### Picking from crystals that contain cadmium the crystal closest to a target longitudinal speed of sound

Which of these 10 crystals that contain cadmium has a longitudinal speed of sound of 3.9 km/s, within 0.1 km/s? We find out by calculating one candidate after another with PET-OMAD-S in UPET.

Known beforehand, the mean atomic mass of the candidates:

\begin{tabular}{lr}
\hline
candidate & mean atomic mass (u) \\
\hline
MgIn4CdSe8 (F-43m) & 88 \\
MgZnCd8Se10 (Pm) & 89 \\
NaCdP (P6\_3mc) & 55 \\
Mg7CdSi4 (P-43m) & 33 \\
CdHg2Se2S (Cmc2\_1) & 117 \\
Cd3Hg3Te2SeS3 (P31m) & 114 \\
CdSnSe2 (R3m) & 97 \\
Cd2HgS3 (P3m1) & 87 \\
Mg2ZnCd2HgTe6 (P1) & 109 \\
NaCdSb (P4/nmm) & 86 \\
\hline
\end{tabular}

For crystals that contain cadmium, earlier results point one way: a higher mean atomic mass mostly comes with a lower longitudinal speed of sound. The choice of candidate follows this.

First candidate: CdHg2Se2S. Its longitudinal speed of sound comes out at 3.2 km/s. Below target. Next is CdSnSe2, with a lower mean atomic mass of 97 u. Result: 3.2 km/s. The result is below the target, so we move to a lower mean atomic mass. NaCdSb has 86 u and gives 2.9 km/s. The result for NaCdSb moved away from the target, against the rule of thumb. So the mean atomic mass is not all that counts. The search goes on. Since that is too low, we pick a crystal with a lower mean atomic mass, namely NaCdP at 55 u. It gives 3.9 km/s. That matches the target of 3.9 km/s, so this crystal is the one, found after four runs.